### Search over biaxial strain in the (001) plane for a wanted band gap of Sc3Al2InN6 (P4mm)

Here the biaxial strain in the (001) plane is varied until the calculated band gap of Sc3Al2InN6 (P4mm) lies within 0.002 eV of 0.867 eV. All runs use rSCAN in VASP. The structures used here were relaxed beforehand with PBE, a separate method from the one used for the properties. Runs are possible only at the following settings: -0.8, 0, +0.8 and +1.6 %.

At 0 %, the starting point, the result is 0.827 eV.

This is too low, and a single run does not show which way the setting should move, so a second run follows at +1.6 %. It gives 0.866 eV. Since the result falls inside the tolerance, the search is complete after two runs.